### Finding the share of Al replaced by B that gives AlN (wurtzite) a target entropy at 298 K

For AlN (wurtzite), the share of Al replaced by B is changed until the entropy at 298 K comes to 7.72 J/(K·mol of atoms), within 0.40 J/(K·mol of atoms). Method: PBEsol. Program: VASP. Runs are available only at 0, 50, 75 and 100 %.

The first run is at 75 %. It gives 5.77 J/(K·mol of atoms). Too low. A second run at 50 % shows which way to go. It gives 7.75 J/(K·mol of atoms). This is within the tolerance. The search ends. By interpolation between runs, the setting for exactly 7.72 J/(K·mol of atoms) is about 50.4 %.